# Density of SrMg2N2 (P-3m1) as a function of biaxial strain in the (0001) plane

At which biaxial strain in the (0001) plane does the density of SrMg2N2 (P-3m1) come to 3.858 g/cm³, within 0.009 g/cm³? Runs with PBEsol in Quantum ESPRESSO were made to find out. Runs were possible only at the following settings: -0.8, 0, +0.8 and +1.6 %.

A first run at +1.6 % gave 3.749 g/cm³. The next setting, +0.8 %, was chosen on the side indicated by the fact that stretching a crystal usually lowers its density, as the value so far was too low. It gave 3.791 g/cm³. A linear estimate from the last two runs put the target at about −0.48 %. The run was made at −0.8 %, the nearest available, and gave 3.878 g/cm³. Since the target fell between the runs at −0.8 % and +0.8 %, 0 % was tried next and gave 3.834 g/cm³. The search stopped here with no setting inside the tolerance. The target, 3.858 g/cm³, lay between the results of the adjacent settings −0.8 % and 0 %, and neither was within the tolerance. Of the two, −0.8 % was closer, with 3.878 g/cm³. A straight line between the results met the target at about −0.44 %.